The question is at which biaxial strain in the (100) plane the in-plane stress of ZnCd2Se2S (Cm) reaches -0.678 GPa, within 0.100 GPa. Calculations with SevenNet-0 in SevenNet answer it. Values can be obtained at -2, -1, +1 and +2 %, but not in between.

The first setting is +1 %. It gives 0.627 GPa. The result so far is too high. Since more stretching needs more tensile stress, the next setting is -2 %. It gives -1.258 GPa. A straight line through the last two points crosses the target at about -1.1 %. The run at -1 %, the nearest setting, gives -0.622 GPa. This is within the tolerance. The search ends here.